Goal: a band gap of 1.063 eV (within 0.010 eV) for WMoSe2S2 (Cm), reached by changing the biaxial strain in the (100) plane. Calculations were done with r2SCAN+D3(BJ) in VASP 6.6.1. The possible settings were -1.5, -0.75, 0, +0.75 and +1.5 %, and runs were restricted to these.

We started at 0 %, which gave 1.026 eV.

The value fell short of the target. To find the direction, we added a run at +0.75 % and obtained 0.960 eV.

Following a straight line through the last two points, the target should be reached near -0.42 %. We used -0.75 %, the nearest available setting, and obtained 1.064 eV.

It lay within the tolerance, and the search stopped there.